**Search of crystals that contain scandium for a wanted effective hole mass**

The question is which of 11 crystals that contain scandium has an effective hole mass of 0.91 mₑ, within 0.09 mₑ. The effective hole mass is calculated with r2SCAN in VASP, one candidate at a time. For the structures themselves, a prior relaxation with PBE was used.

Based on earlier calculations, the candidates have the following band gap:

| candidate | structure | band gap (eV) |
|---|---|---|
| LaScAl2O6 | R32 | 4.21 |
| ScAlO3 | R3c | 5.27 |
| KScBr4 | Cmmm | 2.81 |
| Sc5In2N7 | R-3m | 1.16 |
| YSc6InN8 | Cmmm | 0.84 |
| ScBiSeO2 | Cmcm | 1.30 |
| ScAlO3 | R3m | 4.54 |
| Sc2AsPO8 | I-4m2 | 4.42 |
| ScZn2CuSe4 | I-42m | 1.58 |
| YSc2AlN4 | Cccm | 0.86 |
| ScAl3In2N6 | P3m1 | 1.08 |

Earlier results for crystals that contain scandium show that those with a larger band gap mostly have a larger effective hole mass, which helps guide the choice. For ScAlO3 (R3c), the first candidate, the calculation gives 1.11 mₑ. To bring the value down, ScAlO3 (R3m) is next, as its band gap is smaller (4.54 eV). The result is 0.90 mₑ. It falls within the tolerance, so the crystal has been found.